At what strain along [001] under uniaxial stress does the mean nearest-neighbour distance of Ta2WCN2 (Pm) reach 2.0985 Å, to within 0.0005 Å? In this example we answer that question with PET-OMat-S calculations in UPET. Each calculation has to use one of the settings listed here: 0, +1.2, +2.4 and +3.6 %.

Starting at 0 %, we obtain 2.0880 Å. At the moment the value is too low. It helps to recall that stretching a crystal usually moves its atoms apart. Following this, we choose +2.4 %, and the result is 2.0953 Å. A straight line through the last two runs reaches the target at about +3.5 %. The nearest setting available is +3.6 %, which gives 2.0987 Å. This is within the tolerance, so the search ends here.